TiSiC2 (P3m1): adjusting strain along [1-100] under uniaxial stress to reach a target volume per atom

The aim is to find the strain along [1-100] under uniaxial stress at which TiSiC2 (P3m1) has a volume per atom of 12.04 Å³, to within 0.01 Å³. The runs use PBE in GPAW. The settings available for the runs are 0, +1.5, +3 and +4.5 %, and no others.

First setting: 0 %. Result: 11.85 Å³. The value so far is too low. Since stretching a crystal usually gives it more volume, we move to +3 %, which gives 12.04 Å³. This is within the tolerance, so the search ends here.